Selecting among crystals of space group R3 by shear modulus

Among 10 crystals of space group R3, one with a shear modulus of 40.5 GPa, within 2.0 GPa, is wanted. Calculations with PET-MAD-S 1.6+D3(BJ) in UPET treat one candidate at a time. Previous calculations supply the mean nearest-neighbour distance for all candidates. They are listed below.

```
candidate   mean nearest-neighbour distance (Å)
Zn2GeSnS6                                2.3916
Sn3Se4S2                                 2.6380
Na2TiMoO6                                1.9253
NaLiZrMoO6                               1.9570
SbAsI6                                   2.8863
La2CdNiO6                                2.0184
Na2ZrMoO6                                2.0048
Hf3Si3N8                                 1.7957
Sc3Ga3WO12                               1.9217
NaLiHfMoO6                               1.9603
```

Among crystals of space group R3, a larger mean nearest-neighbour distance has in earlier results mostly gone together with a lower shear modulus. The search draws on this tendency.

The first candidate is Zn2GeSnS6. Its shear modulus comes out as 27.8 GPa.

Too low a result points to a crystal with a smaller mean nearest-neighbour distance. The choice is La2CdNiO6, with 2.0184 Å. It yields 40.5 GPa.

This lies within the tolerance. This crystal is the one that was sought.